The aim is to find the share of Ni replaced by Cu at which CoNi6Pt (P4/mmm) has a density of states near the Fermi level of 0.79 states/eV per atom, within 0.03 states/eV per atom. Method: PBE in the unnamed plane-wave code. The search is limited to 0, 16.7, 66.7 and 91.7 %, as runs at other settings are not possible.

Starting at 0 % gives 1.43 states/eV per atom. Starting at the extreme setting left a value that is too high. Every remaining setting lies on one side. The next run uses 66.7 % and gives 1.14 states/eV per atom. The last step went the right way but not far enough. At 91.7 %, further on, the result is 0.81 states/eV per atom. The result lies within the tolerance, so no further run is needed.

For reference, the runs above are listed here in the order they were done.

```
share replaced (%)  DOS within 0.4 eV of the Fermi level (states/eV per atom)
0                                                                        1.43
66.7                                                                     1.14
91.7                                                                     0.81
```